**Finding the pressure that gives Y2TaNbO8 (P2) a desired lattice parameter a**

At which pressure does the lattice parameter a of Y2TaNbO8 (P2) come to 4.9869 Å, within a tolerance of 0.0040 Å? To answer this, a series of LDA calculations was run in SIESTA. Calculations are available only at 0, 4, 8 and 12 GPa, so the answer can be given only in terms of these settings.

The first setting tried is 0 GPa, which gives 5.0656 Å. It is established that pressure usually shortens the lattice parameters. As the value found up to this point is too high, the search continued at 8 GPa, where the calculation gave 5.0102 Å. The last two runs, joined by a straight line, suggest that the target lies at about 11.4 GPa. The next run therefore uses 12 GPa, the nearest setting available, and gives 4.9863 Å. Since this agrees with the target of 4.9869 Å within the tolerance, no further runs are needed.